## Finding the biaxial strain in the (10-10) plane that gives Si3Sn (P-3m1) the mean nearest-neighbour distance I want

Which biaxial strain in the (10-10) plane brings the mean nearest-neighbour distance of Si3Sn (P-3m1) to 2.419 Å, within 0.001 Å, can be answered with PET-OMat-S calculations in UPET 0.3.1, and that is what was done here. Runs are only possible at -1.5, -1, -0.5 and 0 %, so the answer has to come from one of those settings.

The first run, at 0 %, gives 2.434 Å. At this point the result is too high. We know that stretching a crystal usually moves its atoms apart, so the search moves to -1 %, and that run gives 2.420 Å. That meets the target within the tolerance, so we can stop here.